**Controlling the density of NbCoAgRh (Pmmm) with the biaxial strain in the (001) plane: a worked exercise**

The density of NbCoAgRh (Pmmm) depends on the biaxial strain in the (001) plane. We look for the biaxial strain in the (001) plane at which it equals 10.390 g/cm³, within 0.010 g/cm³. All runs use PBEsol in CP2K. The calculations are limited to the settings 0, +1, +2 and +3 %.

The first run is at 0 %. It gives 10.589 g/cm³. We have a value that is too high. It is known that stretching a crystal usually lowers its density. That points the search toward +1 %. With +1 % we obtain 10.488 g/cm³. A linear estimate from the last two runs gives about +2.0 %. The nearest setting we can use is +2 %. There the value is 10.391 g/cm³. The value matches the target within the tolerance. The search is complete after three runs.